At which strain along [100] under uniaxial stress does Cs5RbBr6 (P2/m) have a volume per atom of 41.090 Å³? A deviation of up to 0.020 Å³ is accepted. The search uses PBE calculations run in GPAW. Only the settings -2.4, -1.6, -0.8 and 0 % are available for runs.

At -0.8 %, the first run gives 41.337 Å³. The current value is too high. It is known that stretching a crystal usually gives it more volume. The next setting is chosen on that basis. The run uses -2.4 %. It gives 41.082 Å³. The target of 41.090 Å³ is met within the tolerance. The search stops here. The exact target of 41.090 Å³ corresponds to about -2.350 %. This follows from interpolation between runs.